### Choosing the share of Ge replaced by Sn for a wanted lattice parameter c of GeC (R-3m)

Target: a lattice parameter c of 17.26 Å for GeC (R-3m), within 0.08 Å. The share of Ge replaced by Sn is varied in PET-OMat-S runs with UPET 0.3.1. Runs are possible only at 0, 25, 50, 75 and 100 %.

At 50 %, the first run gives 17.51 Å. Too high. One run gives no direction, so the second is at 25 %, giving 17.10 Å. Between the neighbouring settings 25 % and 50 % the result crosses the target 17.26 Å, yet both miss the tolerance. 25 % is the closest, at 17.10 Å, and a straight line between the two results meets the target at roughly 35 %.